To determine the share of Ti replaced by Zr that gives TiPdSn (half-Heusler) a density of 7.80 g/cm³ (within 0.02 g/cm³), I performed calculations with r2SCAN in VASP 6.6.1. Calculations are available only at the following settings: 0, 25, 50, 75 and 100 %.

At 50 %, the starting point, the result is 7.93 g/cm³. The value is above the target, and a single run does not show which way to go. A second calculation at 75 % gives 8.04 g/cm³. The straight line through the previous two results meets the target near 20 %. I chose 25 % as the closest setting and obtained 7.81 g/cm³. With this result inside the tolerance, no further runs are needed. The search took three runs.

For reference, I collect every run from this section in the following table, in the order in which they were carried out.

```
share replaced (%)  density (g/cm³)
50                             7.93
75                             8.04
25                             7.81
```